We look for the biaxial strain in the (010) plane that gives Al5InAs4P2 (Pmm2) a strain normal to the plane of −1.838 %, within 0.200 %, using GFN1-xTB calculations in tblite 0.8.0. The available runs cover -2.4, -1.2, +1.2 and +2.4 % and nothing in between.

The search opens at +1.2 %, where the result is −0.949 %. The value so far is too high. Since a crystal that is stretched in a plane usually gets thinner across it, the next setting to try is +2.4 %, which gives −1.716 %. The value meets the target of −1.838 % within the tolerance. The search is complete after two runs.